A target band gap among crystals that contain hafnium

Calculations with PBE in SIESTA are used to find which of 8 crystals that contain hafnium has a band gap of 1.628 eV, within 0.200 eV. They are made for one candidate at a time. The table below lists the mean nearest-neighbour distance of each candidate, as known from earlier calculations.

```json
[
  {"candidate": "ZrHfO4 (P-4m2)", "mean nearest-neighbour distance (Å)": 2.0779},
  {"candidate": "Hf3WC4 (R-3m)", "mean nearest-neighbour distance (Å)": 2.2745},
  {"candidate": "HfPtRuSi2 (I-4m2)", "mean nearest-neighbour distance (Å)": 2.4792},
  {"candidate": "HfWO5 (I4mm)", "mean nearest-neighbour distance (Å)": 1.8752},
  {"candidate": "Hf3GeO8 (C2)", "mean nearest-neighbour distance (Å)": 1.8717},
  {"candidate": "ZrHfNi2Si4 (Pm)", "mean nearest-neighbour distance (Å)": 2.4716},
  {"candidate": "HfCo2Si2 (I4/mmm)", "mean nearest-neighbour distance (Å)": 2.3723},
  {"candidate": "HfTiO4 (R-3m)", "mean nearest-neighbour distance (Å)": 2.1151}
]
```

Among crystals that contain hafnium, a larger mean nearest-neighbour distance has mostly gone together with a smaller band gap in earlier results, and the search makes use of this.

First we calculate Hf3WC4, which gives 0.000 eV.

The result lies below the target. We therefore turn to a crystal with a smaller mean nearest-neighbour distance, namely ZrHfO4 (2.0779 Å), and obtain 4.154 eV.

To bring the value down, we move to a larger mean nearest-neighbour distance and take HfTiO4, at 2.1151 Å. The calculation gives 1.497 eV.

Since the result is within the tolerance, the search has found its crystal.